Which of these 13 crystals of three elements has a volume per atom of 11.80 Å³, give or take 0.60 Å³? We work through them one by one with PBE runs in VASP. The candidates with their known mean atomic mass:

| candidate | structure | mean atomic mass (u) |
|---|---|---|
| GaInO | P4mm | 66.85 |
| Be3CdO4 | P-62c | 25.43 |
| LiMnCl3 | cubic perovskite | 33.65 |
| Y2Mo2C | I4/mmm | 76.34 |
| Cd4SeS3 | P-4m2 | 78.10 |
| BeHg2Si3 | P6/mmm | 82.41 |
| Zn3CdTe4 | Pmm2 | 102.37 |
| LaPSe4 | P-6m2 | 80.96 |
| ZrHf2S6 | P-31m | 71.17 |
| NdAgO4 | F-43m | 52.68 |
| Hf5PbO2 | Cmmm | 141.46 |
| La3YO2 | R-3m | 89.61 |
| GaCuP | P4/mmm | 54.75 |

Earlier work on crystals of three elements suggests a rule of thumb: where the mean atomic mass is higher, the volume per atom is mostly larger too. We follow it here. We started with BeHg2Si3. Its volume per atom comes out at 18.67 Å³. Since the value exceeds the target, the next candidate is NdAgO4, whose mean atomic mass is lower at 52.68 u. Its result is 11.90 Å³. So this crystal is the one the search was after. Done after two runs.